## Screening crystals that contain barium for a target volume per atom

Which of the 11 crystals that contain barium has a volume per atom of 16.7 Å³, to within 0.7 Å³? The volume per atom is calculated for one candidate at a time with PET-MAD-S 1.6 in UPET.

The mean atomic mass of each candidate is already known and is listed below.

\begin{tabular}{lrr}
\hline
candidate & structure & mean atomic mass (u) \\
\hline
Ba3BiN & P6\_3/mmc & 127 \\
BaCaF4 & R-3m & 42 \\
BaHfCCl & R3m & 91 \\
BaGaGeH & P3m1 & 70 \\
BaAgBi & P6\_3/mmc & 151 \\
BaF2 & fluorite & 58 \\
Ba2SnPbO6 & P4/mmm & 70 \\
Ba2AuN & R3m & 121 \\
BaSrMg4As4 & P-3m1 & 62 \\
Ba2Cu2CS & P-6m2 & 74 \\
BaLi4La & F-43m & 51 \\
\hline
\end{tabular}

The search draws on a trend seen in earlier results for crystals that contain barium, where a higher mean atomic mass mostly comes with a larger volume per atom.

The search starts with Ba3BiN. Its volume per atom comes out at 34.4 Å³. As the value exceeds the target, a crystal with a lower mean atomic mass is chosen next. This is BaCaF4, at 42 u, and the result is 16.6 Å³. At 16.6 Å³, the value for BaCaF4 is within tolerance, completing the search after two runs.